Using PBE in VASP 6.6.1, I look for the share of Ga replaced by Al at which Zn3Ga2O6 (R3m) reaches a density of 5.43 g/cm³, within 0.04 g/cm³. I can run calculations only at the following settings: 0, 25, 50, 75 and 100 %.

At 100 %, the result is 4.80 g/cm³.

My first run used the setting at one end of the range, and its result came out too low. That leaves only settings on one side, so I ran 75 % next, which gives 5.01 g/cm³.

Drawing a straight line through the last two results puts the target near 25 %. At 25 %, the nearest setting, I obtain 5.41 g/cm³.

That is within the tolerance, so the search ends here.